# Dependence of the lattice parameter c of TlS (I4/mcm) on pressure

For TlS (I4/mcm), the pressure is sought that gives a lattice parameter c of 6.815 Å to within 0.010 Å. Each setting is evaluated with PET-OMat-S in UPET 0.3.1. Because the runs were restricted to 0, 2, 4 and 8 GPa, intermediate settings are not considered here.

Starting at 0 GPa, the calculation returns 6.984 Å. Given that pressure usually shortens the lattice parameters, and that the present value is too high, the setting 2 GPa follows. Its result is 6.885 Å. According to a linear estimate from the last two runs, the target lies at about 3.4 GPa. A run at the nearest available setting, 4 GPa, gives 6.815 Å. That value is acceptable, and the search is complete.